### Finding the strain along [11-20] under uniaxial stress at which LiNbO2 (P6_3/mmc) reaches a target minimum direct gap

Calculations with LDA in FLEUR MaX-R8.1 are used to find the strain along [11-20] under uniaxial stress at which the minimum direct gap of LiNbO2 (P6_3/mmc) equals 1.561 eV to within 0.009 eV. The crystal structures had been relaxed beforehand with r2SCAN. Within this work, runs are possible at -3, -2, -1 and 0 % and at no other settings.

With 0 % as the first setting, the result is 1.625 eV. A value that is too high at an end of the range leaves just one direction to go. So the search moves to -2 %. This run gives 1.505 eV. From a straight line through the last two points, about -1.1 % should reach the target. Running at the nearest setting, -1 %, gives 1.563 eV. Since this result is close enough to the target of 1.561 eV, the search ends.